# Tuning the volume per atom of ZnS (R3m) by biaxial strain in the (11-20) plane

The question considered here is the biaxial strain in the (11-20) plane at which ZnS (R3m) attains a volume per atom of 20.4 Å³, with a tolerance of 0.1 Å³. Calculations with Stillinger-Weber, carried out in LAMMPS, are used to answer it. Calculations are available only at -1.5, 0, +1.5 and +3 %.

The search begins at 0 %, where the result is 19.7 Å³. Stretching a crystal usually gives it more volume, as is known. As the value so far is too low, the search continues with +3 %, which produces 20.4 Å³. The run at +3 %, giving 20.4 Å³, satisfies the target. The search is complete after two runs.